Task: find the share of In replaced by Al at which the density of GaIn2Sb3 (Cc) reaches 4.737 g/cm³ within 0.040 g/cm³, using PBE calculations in CP2K 2026.2. The calculations can be run at 0, 25, 75 and 100 % and at no other setting.

A first run at 0 % yields 5.329 g/cm³.

With the extreme setting the value is too high, which leaves settings on one side only. 25 % comes next and gives 5.143 g/cm³.

A straight line through the last two runs reaches the target near 80 %. The nearest available setting, 75 %, gives 4.719 g/cm³.

The target of 4.737 g/cm³ is met within the tolerance, and the search stops here.